Calculations with PBE+D3(BJ) in CP2K 2026.2 are used to find, among 12 films with (110) faces, a crystal with an electron affinity of 4.19 eV, within 0.10 eV. The candidates are treated one at a time.

The band gap of each candidate is known from earlier calculations and is listed in the following table.

```
candidate      crystal structure                    film  band gap (eV)
GeSn(110)            zinc blende         8.6 Å, H-capped           0.68
KF(110)                rock salt                   5.6 Å           4.32
GaP(110)                       –  10 Å, P at the surface           0.99
CaHF(110)           half-Heusler                   5.7 Å           4.04
Hg2TeSe(110)              Pmc2_1                   7.8 Å           0.66
In2Si2O7(110)               C2/m                  10.3 Å           2.07
RbKIBr(110)               P4/mmm                   7.1 Å           4.14
AlAs(110)            zinc blende                   8.1 Å           1.16
SiO2(110)                 rutile                   5.9 Å           4.03
ZnCdTeS(110)                   –   9 Å, S at the surface           1.07
InP(110)             zinc blende                   6.3 Å           0.72
LiCl(110)              rock salt                   7.2 Å           5.12
```

As earlier results for films with (110) faces show, those with a larger band gap mostly have a smaller electron affinity, and this relationship informs the order in which candidates are examined. As the first candidate, CaHF(110) is calculated, yielding an electron affinity of 0.68 eV. Since the result falls short of the target, the next candidate is chosen with a smaller band gap. This is Hg2TeSe(110), with a band gap of 0.66 eV, and its calculation yields 4.43 eV. A straight line through the last two results places the target at a band gap of about 0.88 eV. Of the remaining candidates, GaP(110) comes nearest, with 0.99 eV, and it gives 4.29 eV. The deviation from the target lies within the tolerance. This crystal is accordingly the one sought, found after three runs.